Search over biaxial strain in its plane for a chosen ionisation energy of SnSe2 (single layer)

I search for the biaxial strain in its plane that gives SnSe2 (single layer) an ionisation energy of 6.21 eV (tolerance 0.01 eV), calculating with PBE in GPAW. I can only run the calculations at 0, +0.5, +1 and +2 %.

I start at 0 %, which gives 6.05 eV. The first run already sat at an end of the available settings and gave a value that is too low. Only one direction is left to try. I took +0.5 %, which gives 6.09 eV. A straight line through the last two runs reaches the target at about +2.00 %. The nearest available setting is +2 %, which gives 6.21 eV. Close enough to 6.21 eV. I stop the search after three runs.